The pressure at which the lattice parameter a of FeCuP (P-62m) attains 5.981 Å, to within 0.004 Å, is to be determined. For this purpose, calculations are carried out with PBE using VASP. The settings open to calculation are restricted to 0, 2, 4 and 6 GPa.

A value of 6.004 Å results from the first run, at 0 GPa. The value obtained so far is too high. Since pressure usually shortens the lattice parameters, the next run is made at 2 GPa, which gives 5.979 Å. This value lies within the tolerance of the target, so the search is concluded after two runs. If the runs are interpolated, exactly 5.981 Å corresponds to about 1.84 GPa.